### Matching a required minimum optical phonon frequency within crystals of space group R3m that contain phosphorus

Which of 12 crystals of space group R3m that contain phosphorus has a minimum optical phonon frequency of 44 cm⁻¹, within 2 cm⁻¹? The minimum optical phonon frequency is calculated with LDA in SIESTA, one candidate at a time.

The candidates and their known mean atomic mass are as follows.

```
candidate  mean atomic mass (u)
InBAsP                    57.88
Mg2PBr                    39.87
InTlP2                    95.29
Al2SbP                    51.67
In2AsP                    83.88
Al2AsP                    39.96
Zn2PBr                    60.41
Al2PN                     24.74
Al4As3P                   45.46
AlSbP2                    52.67
NaBiPI                    97.46
AuBiPI                   140.96
```

The choice is guided by earlier results for crystals of space group R3m that contain phosphorus: a higher mean atomic mass usually comes with a lower minimum optical phonon frequency.

1. For AlSbP2, the first candidate, the minimum optical phonon frequency is 48 cm⁻¹.
2. The value lies above the target, so InBAsP is chosen for its higher mean atomic mass, 57.88 u. It yields 73 cm⁻¹.
3. The result for InBAsP moved away from the target, against the rule of thumb, so mean atomic mass is not all that counts. Since the result is too high, the next candidate has a higher mean atomic mass. We choose InTlP2 (95.29 u) and obtain 43 cm⁻¹.

This is within the tolerance, and the search stops at this crystal after three runs.